**Ionisation energy across films with (11-20) faces that contain sulfur and the search for a target value**

The task is to pick out, from 13 films with (11-20) faces that contain sulfur, a crystal whose ionisation energy is 4.92 eV within 0.07 eV. Each candidate is calculated in turn with PBEsol, using VASP.

From earlier calculations, the band gap of each candidate is already known. Here they are:

```
candidate          crystal structure    film  band gap (eV)
GeSnTeS(11-20)                   R3m   8.3 Å            0.7
AgBiS2(11-20)                   R-3m   8.0 Å            0.8
GaCuTeS(11-20)                   R3m   6.0 Å            0.3
NaBiS2(11-20)                   R-3m  16.1 Å            1.5
GaCuSeS(11-20)                  P3m1   3.9 Å            1.7
MgZn3Se2S2(11-20)               P3m1   9.8 Å            2.2
MgZnHgS3(11-20)                 P3m1   6.0 Å            2.0
CdPbS2(11-20)                   R-3m   4.0 Å            2.0
ZnCdHgS3(11-20)                 P3m1   6.0 Å            1.6
GaInS3(11-20)                    R3c  12.7 Å            1.4
LiInS2(11-20)                    R3m   3.8 Å            3.0
CaPbS2(11-20)                   R-3m   8.1 Å            1.8
CdS(11-20)                  wurtzite   6.2 Å            2.0
```

The choice was guided by earlier results for films with (11-20) faces that contain sulfur, where those with a larger band gap mostly had a higher ionisation energy.

First came GaInS3(11-20). Its ionisation energy came out at 6.59 eV.

The result lies above the target. The next candidate was GaCuTeS(11-20), with a smaller band gap of 0.3 eV, and it gave 4.95 eV.

Since that is close enough to 4.92 eV, this crystal is the one the search was meant to find, and the search ends after two runs.